We ask at which pressure the volume per atom of Nb3Te4 (P6_3/m) reaches 24.98 Å³, within 0.06 Å³, and answer with PBEsol calculations in the unnamed code. The answer has to come from a fixed set of settings, because runs are possible only at -2, -1, 0, 0.3, 0.7, 1.5, 3, 5, 7.5 and 10 GPa.

We start with 0 GPa and obtain 25.27 Å³.

So far the result is too high. We know that pressure lowers the volume per atom. This points us to 3 GPa, and the run there gives 24.27 Å³.

A linear estimate from the last two runs points to about 0.87 GPa. We run at 0.7 GPa, the closest setting we have, and get 25.02 Å³.

This is within the tolerance, so the search stops here.